We want to find the pressure at which LiHf2SbO6 (I-42m) has a lattice parameter c of 8.155 Å, within 0.004 Å. The runs are done with SevenNet-0 in SevenNet. Keep in mind that calculations are available only at 0, 2, 4 and 8 GPa, so the answer has to be one of these settings.

The first run, at 0 GPa, gives 8.174 Å. So far the result is too high. Recall that pressure usually shortens the lattice parameters. Following that, we try 2 GPa next and obtain 8.154 Å. That is close enough to the target of 8.155 Å, and the search ends after two runs. For the record, interpolation between the runs places exactly 8.155 Å near 1.90 GPa.